For GaTe (single layer) I look for the biaxial strain in its plane at which the electron affinity comes to 3.546 eV, within 0.030 eV, using HSE06@PBE calculations in GPAW. These values rest on structures that had already been relaxed, using PBEsol rather than the present method. Runs are possible at 0, +1.5, +3 and +6 %, and at no other settings.

To start, I take 0 % and get 3.476 eV. Since the first run sat at the edge of the range and fell short, I can only move in one direction. I take +3 % and obtain 3.671 eV. From a straight line through the two latest points I estimate about +1.1 %. So I run at +1.5 %, the nearest setting available, and find 3.539 eV. That meets the target 3.546 eV within the tolerance, and I stop.